We search 13 crystals that contain magnesium for a density of 2.66 g/cm³, within 0.30 g/cm³, calculating one candidate at a time with PBE in GPAW 26.7.0. For every candidate, the mean atomic mass is known in advance:

| candidate | mean atomic mass (u) |
|---|---|
| Na4Mg2CS2 (P4/mmm) | 24 |
| Mg2TaAlO6 (P4/mmm) | 35 |
| Mg3Zn2CdSe3S3 (Cm) | 54 |
| MgZnSe2 (Cm) | 62 |
| MgZnAl4S8 (F-43m) | 32 |
| Mg2Ge2As3P (C2) | 56 |
| MgPt4Sn (F-43m) | 154 |
| MgZnSe2 (Pmc2_1) | 62 |
| MgHg2N2 (I4/mcm) | 91 |
| SrMg3 (P6_3/mmc) | 40 |
| Mg4PCl5 (P-62m) | 31 |
| Li4Mg8Ga3Ag (Pm-3m) | 34 |
| MgZnTe2 (Pmn2_1) | 86 |

Among crystals that contain magnesium, a higher mean atomic mass has mostly gone with a higher density in earlier results, and the search uses this. The first candidate is MgPt4Sn, with a density of 14.07 g/cm³. Since the value exceeds the target, MgZnAl4S8 follows, with a lower mean atomic mass of 32 u. It yields 2.86 g/cm³. Its value matches the target of 2.66 g/cm³ within the tolerance, so this is the crystal the search looked for.